## Setting strain along [0001] under uniaxial stress so that GaInP2 (P3m1) has the wanted transverse strain

We look for the strain along [0001] under uniaxial stress that brings the transverse strain of GaInP2 (P3m1) to 0.12 %, within 0.02 %, calculating each setting with PBEsol in VASP. The settings available for the runs are -1, -0.5, +0.5 and +1 %, and no others.

The search opens with a run at +0.5 %, which gives -0.10 %. Our value is too low, and a crystal that is stretched in one direction usually shrinks across it. The search therefore moves to -0.5 %, where we get 0.11 %. The result matches the target within the tolerance, so we stop here.